At which biaxial strain in the (0001) plane does the effective hole mass of Cs2LiInCl6 (R-3m) reach 1.62 mₑ, within 0.01 mₑ? Calculations with r2SCAN in VASP 6.6.1 answer this. Values are available at -1.6, -0.8, 0, +0.8 and +1.6 %. Other settings have no entries.

The search begins at 0 %, with a result of 1.72 mₑ. Too high. A single run gives no direction, so we try +0.8 %. The result is 1.77 mₑ. By a straight line through the last two points, the target lies at about -1.60 %. Nearest setting: -1.6 %. Result: 1.62 mₑ. This matches the target of 1.62 mₑ within the tolerance. The search stops after three runs.

The runs are listed here in the order they were made.

```
strain (%)  hole mass (mₑ)
0                     1.72
0.8                   1.77
-1.6                  1.62
```